Here the task is to find, among 14 crystals that contain selenium, a crystal whose density is 5.130 g/cm³, with a tolerance of 0.060 g/cm³. Each candidate is calculated separately with PBE, running VASP 6.6.1. The following table gives the mean atomic mass of the candidates, which is known beforehand.

```
candidate                   mean atomic mass (u)
ScSbSe3 (cubic perovskite)                  80.7
MgCd3Se3 (P3m1)                             85.5
SnSe5 (P6/mmm)                              85.6
Cs3Sb4Se (Pm-3m)                           120.6
Cd3SeS2 (P6_3mc)                            80.1
Ga2Ge2Se3 (P3m1)                            74.5
ZrNbSe3 (P-6m2)                             84.2
ZrIn2Se3 (P-4m2)                            93.0
Si4Se3 (P-42m)                              49.9
Sb2Se5 (P-3m1)                              91.2
ZnCd3Se3S (P1)                              83.9
Sn4Se3S (I4/mmm)                            93.0
MgCd3Se4 (P6/mmm)                           84.7
RbTlSe (P4/nmm)                            122.9
```

I rely on a pattern seen earlier for crystals that contain selenium: those with a higher mean atomic mass mostly show a higher density.

My first choice is Cd3SeS2, with a result of 4.816 g/cm³. That is too low, so I turn to a crystal with a higher mean atomic mass: SnSe5, at 85.6 u. It gives 5.319 g/cm³. A linear estimate from the last two runs gives a mean atomic mass of about 83.5 u. The closest candidate still available is ZnCd3Se3S, at 83.9 u, and it comes out at 5.121 g/cm³. The result lies within the tolerance of the target, which makes this the crystal I wanted.